### Which of the crystals that contain yttrium comes closest to the wanted minimum direct gap

The goal is a crystal with a minimum direct gap of 1.9 eV, within 0.1 eV, from among 11 crystals that contain yttrium. Each candidate is computed separately using PBEsol in ABINIT 10.8.3.

The formation energy of each candidate is known from earlier calculations and is listed below.

| candidate | structure | formation energy (eV/atom) |
|---|---|---|
| Y2VAlO7 | Cm | -3.17 |
| LuYO3 | P3m1 | -3.58 |
| YScGaN3 | I4mm | -1.27 |
| YGa5N6 | P-3m1 | -0.39 |
| Y2AlBN4 | Pm | -1.26 |
| YScGaN3 | P3m1 | -1.32 |
| YTaO4 | C2/c | -3.36 |
| YAl2InN4 | R3m | -0.92 |
| YScN2 | P3m1 | -1.80 |
| Y2Hf2O7 | Fd-3m | -3.64 |
| YAgO2 | P6_3/mmc | -2.31 |

For crystals that contain yttrium, earlier results indicate that the minimum direct gap is mostly smaller where the formation energy is higher. This serves as a guide. YAgO2 is calculated first and gives a minimum direct gap of 2.8 eV. Since the value is too high, the search moves to a higher formation energy. YScGaN3 (P3m1), with -1.32 eV/atom, gives 1.7 eV. The result falls short of the target. The next candidate should have a lower formation energy, and YScN2, at -1.80 eV/atom, is chosen. It yields 1.9 eV. The search is complete. This crystal is the one that was looked for.